Finding the biaxial strain in the (001) plane that gives SnPbO3 (I4/mcm) a wanted mean nearest-neighbour distance

At which biaxial strain in the (001) plane does the mean nearest-neighbour distance of SnPbO3 (I4/mcm) reach 2.1636 Å, within 0.0008 Å? We answer this with PET-MAD-S 1.6 calculations in UPET. The choice is limited to -1.5, -0.75, 0, +0.75 and +1.5 %, the only settings at which runs can be made.

Start with 0 %: the result is 2.1750 Å. The value is too high. Since stretching a crystal usually moves its atoms apart, the next setting to try is −1.5 %, which gives 2.1635 Å. That is close enough to 2.1636 Å, so we stop.